Finding the strain along [11-20] under uniaxial stress that gives Sc6NiTe2 (P-62m) a chosen density of states near the Fermi level

The strain along [11-20] under uniaxial stress is varied for Sc6NiTe2 (P-62m). The aim is a density of states near the Fermi level of 1.017 states/eV per atom, with a tolerance of 0.005 states/eV per atom. VASP 6.6.1 computes each run with LAK. The crystal structures were relaxed beforehand with PBEsol. Only the following settings can be computed: -2.4, -1.6, -0.8 and 0 %.

At 0 %, the first run yields 1.031 states/eV per atom. An extreme setting was tried first. The value there is too high. Only one direction is left open. Setting -1.6 % is run next. It yields 0.955 states/eV per atom. The target lies between the results at -1.6 % and 0 %. So the next run is at -0.8 %, between them. It gives 1.006 states/eV per atom. No available setting meets the target of 1.017 states/eV per atom. It falls between the results for -0.8 % and 0 %. These two settings are neighbours. Neither is close enough. The nearer one is -0.8 % at 1.006 states/eV per atom. Linear interpolation puts the target near -0.45 %.